MnFeSe2 (P-3m1): strain along [0001] under uniaxial stress needed for a chosen mean nearest-neighbour distance

The question is at which strain along [0001] under uniaxial stress the mean nearest-neighbour distance of MnFeSe2 (P-3m1) comes to 2.511 Å, within 0.001 Å. It is settled by PBE calculations run in GPAW. Runs are possible only at -2.4, -1.6, -0.8 and 0 %.

The first run, at 0 %, gives 2.523 Å.

Current result too high, and stretching a crystal usually moves its atoms apart, so the search moves to -1.6 %. Result: 2.515 Å.

A straight line through the last two runs reaches the target at about -2.40 %. The nearest available setting is -2.4 %, which gives 2.511 Å.

Close enough to 2.511 Å, and the search stops here.